The aim is the pressure at which the mean nearest-neighbour distance of Sc2SeO2 (I4/mmm) comes to 2.2271 Å, within 0.0030 Å. The runs use PBEsol in VASP 6.6.1. No setting other than 0, 5, 10 and 15 GPa can be run.

At 15 GPa, the first run yields 2.2068 Å. It is known that pressure usually brings the atoms closer together. The value so far is too low, so the search continues with 5 GPa, which yields 2.2463 Å. Drawing a straight line through the last two points puts the target near 9.9 GPa. At 10 GPa, the nearest available setting, the value is 2.2252 Å. The result lies close enough to 2.2271 Å, within the tolerance, and the search is complete.